**Volume per atom of AlFeBi2O6 (R3) as a function of biaxial strain in the (11-20) plane**

The question addressed here is which biaxial strain in the (11-20) plane gives AlFeBi2O6 (R3) a volume per atom of 12.76 Å³, with a tolerance of 0.02 Å³. The answer is obtained from MACE-MPA-0 calculations in MACE. Calculations are available only at the following settings: 0, +0.8, +1.6 and +2.4 %.

At 0 %, the starting point, the calculation returns 12.35 Å³. With the value too low, the relation that stretching a crystal usually gives it more volume determines the side on which to continue. The run at +1.6 % returns 12.62 Å³. A linear estimate based on the last two results places the target near +2.43 %. The run is made at the closest available setting, +2.4 %, and yields 12.76 Å³. This is sufficiently close to 12.76 Å³, and the search concludes at this point.

The table below lists each of the runs described above in the sequence in which they were carried out.

| strain (%) | volume per atom (Å³) |
|---|---|
| 0 | 12.35 |
| 1.6 | 12.62 |
| 2.4 | 12.76 |